### Finding the strain along [001] under uniaxial stress at which MgScNO (P4/mmm) reaches a target uniaxial stress

Using VASP 6.6.1 with r2SCAN, we search for the strain along [001] under uniaxial stress that gives MgScNO (P4/mmm) a uniaxial stress of -8.4 GPa, accepting any result within 0.8 GPa of this value. The setup permits computations at -2.4, -1.2, +1.2 and +2.4 %, and no further settings are included in the series.

The first run, at +2.4 %, gives 6.6 GPa. As the current result is too high and more stretching needs more tensile stress, the search continues on the side this indicates, with +1.2 %. That run gives 3.5 GPa. A straight line through the last two runs reaches the target at about -3.4 %. The nearest available setting is -2.4 %, and there the calculation gives -8.7 GPa. With this value inside the tolerance, the search is complete after three runs.